The target is a transverse strain of 0.782 % for Al2In2AsN3 (Cm), with a tolerance of 0.070 %. The setting varied is the strain along [010] under uniaxial stress. Each run uses LDA in CP2K. Calculations could be carried out at -2.4, -1.2, +1.2 and +2.4 % and at no other settings.

At +1.2 %, the calculation yields -0.315 %. The result so far is too low. It is known that a crystal that is stretched in one direction usually shrinks across it. The next run therefore uses -1.2 %. It gives 0.378 %. Fitting a straight line to the last two runs points to about -2.6 %. We take -2.4 % as the nearest option. The result is 0.798 %. This is close enough to the target value of 0.782 %. The search therefore ends.